Finding a crystal with a chosen shear modulus among crystals of space group Imm2 that contain hafnium

Which of 10 crystals of space group Imm2 that contain hafnium had a shear modulus of 35.5 GPa, within 5.0 GPa? To find out, we calculated the shear modulus of one candidate at a time, using PET-OMAD-S in UPET. The following table shows the formation energy for each candidate, taken from earlier calculations.

| candidate | formation energy (eV/atom) |
|---|---|
| Hf2NbCN2 | -1.48 |
| Zr3Hf | 0.00 |
| Hf2Ta2NbC5 | -0.85 |
| HfTaWC3 | -0.54 |
| Hf2TiCN2 | -1.66 |
| ZrHfW2Mo2 | -0.15 |
| ZrHf3 | 0.00 |
| ZrHf3TiN5 | -1.94 |
| Zr2HfCN2 | -1.69 |
| HfTa2Nb2C5 | -0.75 |

We used a trend seen in earlier results for crystals of space group Imm2 that contain hafnium: those with a higher formation energy mostly had a lower shear modulus. This guided which candidate we picked.

We started with HfTaWC3. Its shear modulus was 138.1 GPa. The last value was too high, so we looked for a higher formation energy. With 0.00 eV/atom, Zr3Hf fit, and it gave 34.1 GPa. Its result fell within the tolerance of the target, and we ended the search after two runs.